To find an elastic constant C12 of 35.9 GPa, within 4.0 GPa, among 15 crystals of space group P3m1, we calculate the elastic constant C12 of single candidates in turn, with PET-OMAD-S in UPET.

Earlier calculations give the following values of volume per atom for the candidates.

| candidate | volume per atom (Å³) |
|---|---|
| Ti2WMoSe2S2 | 15.0 |
| Al5BPN5 | 10.8 |
| InAlSb2 | 31.7 |
| AlB3P4 | 13.4 |
| InAuSb2 | 31.1 |
| Al2AsN | 15.9 |
| InB2Sb3 | 22.2 |
| Be3CdSe2S2 | 18.0 |
| Mg2Zn2Cd2Se5S | 24.9 |
| Al3In3PN5 | 14.0 |
| TaGaC2 | 13.4 |
| B3Sb2As | 16.4 |
| B3P2N | 9.7 |
| Zr2HfC2N | 12.3 |
| Mg2ZnAsP | 18.9 |

Among crystals of space group P3m1, a larger volume per atom has mostly gone together with a lower elastic constant C12 in earlier results, and this guides our choice.

The first candidate is TaGaC2, and its elastic constant C12 comes out as 142.2 GPa. Since we are above the target, we choose a crystal with a larger volume per atom. InAlSb2, at 31.7 Å³, gives 33.2 GPa. This is the crystal we were looking for, and the search ends here after two runs.